For Fe3Ni7PdPt (Pmmm), I searched for the shear strain between [010] and [001] that gives a mean nearest-neighbour distance of 2.463 Å within 0.004 Å, using calculations with EAM in LAMMPS. Runs were possible only at 0, +1.8, +3.6 and +5.4 %, so I had to choose from these values.

For a starting point I chose 0 %. This gave 2.486 Å. Since I had started at one end of the range and the result was too high, I could only move in one direction. I chose +3.6 % next, and it gave 2.452 Å.

The straight line through the two most recent points meets the target at about +2.4 %, so I chose +1.8 % as the nearest possible setting. This gave 2.472 Å. So the search ended here. The settings +1.8 % and +3.6 % are next to each other, and their results bracket 2.463 Å without either being close enough. I report +1.8 % as the closest, with 2.472 Å. Drawing a straight line between the two results, I estimate that the target would be reached at about +2.6 %.